This search finds the biaxial strain in the (001) plane for which Zn2CdS3 (I-4m2) reaches a volume per atom of 21.210 Å³, with a tolerance of 0.020 Å³. Runs use PBEsol in GPAW 26.7.0. The answer must come from runs at 0, +0.75, +1.5 and +2.25 %, since these are the only settings that can be computed.

The first run, at 0 %, gives 20.892 Å³. The current value is too low, and stretching a crystal usually gives it more volume. The search therefore moves to +0.75 %. The result there is 21.003 Å³.

A straight line through the last two runs reaches the target near +2.15 %. The nearest available setting, +2.25 %, gives 21.204 Å³. That meets the target within the tolerance. The search stops here after three runs.

All runs are collected in the following table in the order of execution.

```
strain (%)  volume per atom (Å³)
0                         20.892
0.75                      21.003
2.25                      21.204
```